Searching crystals of space group I-4 for a target band gap

Which of these 8 crystals of space group I-4 has a band gap of 1.70 eV, within 0.10 eV? We calculate the band gap one candidate at a time with RPBE in GPAW. For the geometry, we relied on structures relaxed earlier with r2SCAN.

The table gives the known mean atomic mass of each candidate.

```json
[
  {"candidate": "SnSiO4", "mean atomic mass (u)": 35.1},
  {"candidate": "Mg4HgTe5", "mean atomic mass (u)": 93.6},
  {"candidate": "SiGeO4", "mean atomic mass (u)": 27.5},
  {"candidate": "TiSnSe4", "mean atomic mass (u)": 80.4},
  {"candidate": "GeSnSe4", "mean atomic mass (u)": 84.5},
  {"candidate": "VBO4", "mean atomic mass (u)": 21.0},
  {"candidate": "ZrSnSe4", "mean atomic mass (u)": 87.6},
  {"candidate": "SiSnSe4", "mean atomic mass (u)": 77.1}
]
```

Among crystals of space group I-4, a higher mean atomic mass has mostly gone with a smaller band gap in earlier results, so that is our guide here.

First up is TiSnSe4, with a band gap of 0.61 eV.

That is too low, so we moved to a crystal with a lower mean atomic mass: SiSnSe4, at 77.1 u. It gives 1.74 eV.

This crystal meets the target of 1.70 eV, which completes the search.